For HfWO5 (Pm), we look for the share of O replaced by N that brings the lattice parameter c to 6.677 Å, within 0.008 Å. Each run uses PET-OMat-S in UPET. Here the calculations cover 0, 5, 10 and 20 % and no other settings.

The first run, at 0 %, gives 6.759 Å. Starting at an end of the range, we get a value that is too high. That leaves one direction to search in. 10 % comes next and gives 6.657 Å. Now the target sits between the results at 0 % and 10 %, so we run 5 %, which lies between them, and get 6.699 Å. Here the search runs out of settings. 6.677 Å sits between what 5 % and 10 % give, and those two are neighbours, but each falls outside the tolerance. The best we have is 10 % at 6.657 Å. A straight line between their results crosses 6.677 Å near 7.6 %.